Which of 9 crystals of space group Cmmm has a formation energy of -1.20 eV/atom, within 0.10 eV/atom? To answer this, r2SCAN calculations are run in GPAW on one candidate after another. Each candidate's mean atomic mass is known from the outset and is listed below.

```
candidate    mean atomic mass (u)
AuRh3                       126.4
AlW                         105.4
CdSn2Pb3Te6                 144.8
YNbO4                        41.0
HfNb5N6                      60.6
CdSn2Pb3Se6                 120.4
La3TiBi2O9                   68.4
CdSn2Pb3S6                   97.0
YTaO4                        55.6
```

Among crystals of space group Cmmm, earlier results show that those with a higher mean atomic mass mostly also have a higher formation energy. This trend guided the choice of candidates.

1. The first calculation is made for CdSn2Pb3Se6 and gives -0.57 eV/atom.
2. Since the result lies above the target, the next candidate should have a lower mean atomic mass. This is AlW, with 105.4 u, and its calculation gives -0.01 eV/atom.
3. For AlW, the value moved away from the target rather than towards it. The mean atomic mass therefore does not determine the outcome on its own, and the search goes on. Since the result lies above the target, the next candidate should have a lower mean atomic mass. This is HfNb5N6, with 60.6 u, and its calculation gives -1.26 eV/atom.

Since this lies within the tolerance, the crystal in question is the one sought, and the search stops after three runs.